Finding a target effective hole mass among crystals that contain sulfur

Target: an effective hole mass of 0.477 mₑ ± 0.030 mₑ, among 11 crystals that contain sulfur. Each effective hole mass is calculated individually with rVV10 in the unnamed code.

Known values of band gap from earlier calculations are collected here for all candidates.

```
candidate,band gap (eV)
Pb2SO (Pmc2_1),0.78
ScGeSnSbSeS4 (P3m1),0.65
Pt2Sn2Se5S3 (Pm),0.41
Ga2SeS4 (C2/m),1.18
Sn4SeS7 (P3m1),0.88
GeBi2Sb2S7 (P3m1),0.47
MgSnS2 (P4/nmm),0.54
GeSnS2 (P4mm),0.45
Bi4Te2SeS3 (Pm),0.77
H4CSN2 (Pnma),3.13
W2MoS6 (P3m1),0.78
```

In earlier results for crystals that contain sulfur, the effective hole mass is mostly larger where the band gap is larger. The search relies on this within these crystals.

The search begins with Sn4SeS7, whose effective hole mass is 0.718 mₑ. Since the value is too high, we choose Pt2Sn2Se5S3, whose band gap is smaller at 0.41 eV. The result is 0.370 mₑ. From a linear estimate, the target lies at a band gap of about 0.55 eV. Among the candidates left, MgSnS2 is closest with 0.54 eV, giving 1.198 mₑ. Above the target, so the search turns to a smaller band gap. GeSnS2, at 0.45 eV, yields 0.492 mₑ. This crystal meets the target of 0.477 mₑ within tolerance, so the search stops.